To find a crystal among 11 crystals that contain sodium whose formation energy equals -3.361 eV/atom within 0.090 eV/atom, we calculated the formation energy candidate by candidate using PBEsol in VASP. For each candidate, the mean nearest-neighbour distance obtained in earlier calculations is given in the table below.

| candidate | mean nearest-neighbour distance (Å) |
|---|---|
| NaBiO3 (R-3) | 2.16 |
| Na6BiSbO8 (P2) | 2.14 |
| Na2IrO3 (C2/m) | 2.12 |
| NaAuCl2 (Amm2) | 2.65 |
| NaSbTe2 (P3m1) | 2.88 |
| NaLiLa2Hf4O12 (P1) | 2.11 |
| Cs2NaF3 (P-3m1) | 2.72 |
| Na3CoF6 (Fm-3m) | 2.12 |
| Na3YIn2S6 (C2/m) | 2.70 |
| Na3P (P6_3/mmc) | 2.87 |
| NaAg2 (cubic Laves) | 2.93 |

Earlier results for crystals that contain sodium show that those with a larger mean nearest-neighbour distance mostly also have a higher formation energy, and this trend guided the choice among the candidates.

1. The search started with Cs2NaF3, whose formation energy comes out as -2.600 eV/atom.
2. The value exceeds the target, and we therefore selected NaAuCl2, whose mean nearest-neighbour distance of 2.65 Å is smaller. Its calculation gives -0.786 eV/atom.
3. Unexpectedly in light of the rule of thumb, NaAuCl2 brings the value further from the target, implying that more than the mean nearest-neighbour distance is involved. We then continued the search. As the value lies above the target, the search continued with NaLiLa2Hf4O12, which has a smaller mean nearest-neighbour distance of 2.11 Å and gives -3.392 eV/atom.

With agreement within the tolerance, this crystal is the one sought, found after three runs.